Finding the biaxial strain in the (0001) plane at which PtIrO4 (P-3m1) reaches a chosen in-plane stress

This part asks at which biaxial strain in the (0001) plane the in-plane stress of PtIrO4 (P-3m1) comes to -3.63 GPa, with a tolerance of 0.80 GPa. To answer this, calculations were run with r2SCAN+rVV10 in VASP 6.6.1. No settings other than -1.6, -0.8, +0.8 and +1.6 % can be used in the calculations.

The first run, at +1.6 %, gives 7.54 GPa.

Because more stretching needs more tensile stress, and the value at this point is too high, it makes sense to move to -0.8 %. This run gave -3.86 GPa. With this value inside the tolerance, the search is finished.